Among 11 crystals of 5 elements, a crystal is sought whose bulk modulus is 28 GPa, within 5 GPa. Each candidate is calculated in turn with MACE-MPA-0+D3(BJ), using MACE. From earlier calculations, the candidates have the following values of formation energy.

\begin{tabular}{lrr}
\hline
candidate & structure & formation energy (eV/atom) \\
\hline
Bi4Sb4Te5SeS6 & Pm & -0.3307 \\
Zn3AlGa2Tl3O12 & Cm & -1.6342 \\
KNaNbBiO6 & F-43m & -1.9494 \\
Al3Ga2InAs2P4 & P1 & -0.4097 \\
GaIn3Te2SeS & Cm & -0.4047 \\
LaLu5ScAlO12 & Cm & -3.7274 \\
Ga3In9TeSe9S2 & P31m & -0.5052 \\
Zn2Cd2GeSnO8 & Pmm2 & -1.5770 \\
ZrSi2Ge4SnO16 & Cm & -2.2708 \\
CaMg2ZnCd2Se6 & Cm & -0.9953 \\
MgZnSiGeO6 & Cc & -2.4031 \\
\hline
\end{tabular}

For crystals of 5 elements, previous results indicate that the bulk modulus is mostly lower where the formation energy is higher. Candidates are chosen accordingly. The first candidate is ZrSi2Ge4SnO16, whose bulk modulus comes out as 220 GPa. The result exceeds the target, so the search turns to a higher formation energy. With GaIn3Te2SeS, whose formation energy is −0.4047 eV/atom, the value is 26 GPa. This crystal fulfils the requirement. No further candidates are examined.